Using PBE in the unnamed code, we look for the pressure that brings the change in volume per atom of MgZn2O3 (P-3m1) to -6.285 %, within 0.200 %. We restrict the search to 3, 6, 9 and 12 GPa, since these are the only settings at which a run is possible.

We begin at 3 GPa, which gives -1.790 %. Our first choice is the setting at one end of the range, and the result is too high. Only one side is left to search. We continue with 6 GPa, which gives -3.425 %.

A linear estimate from the last two runs points to about 11.2 GPa. We run at 12 GPa, the closest setting we have, and get -6.313 %. The result matches -6.285 % within the tolerance, which ends the search.